Finding the share of Ga replaced by Al at which Ga2TeSeS (Cc) reaches a target onset of strong absorption

This search varies the share of Ga replaced by Al for Ga2TeSeS (Cc) until its onset of strong absorption comes within 0.010 eV of 3.545 eV. Each run uses HSE06 in VASP. Runs are possible only at 0, 50, 75 and 100 %.

We start at 100 % and get 3.744 eV. The first run uses the setting at one end of the range and gives a value that is too high. Only settings on one side remain, so 75 % comes next. It gives 3.631 eV.

The last two runs, joined by a straight line, point to about 56 %. The next run, at 50 %, the nearest available setting, gives 3.552 eV. The value falls within the tolerance. No further run is needed.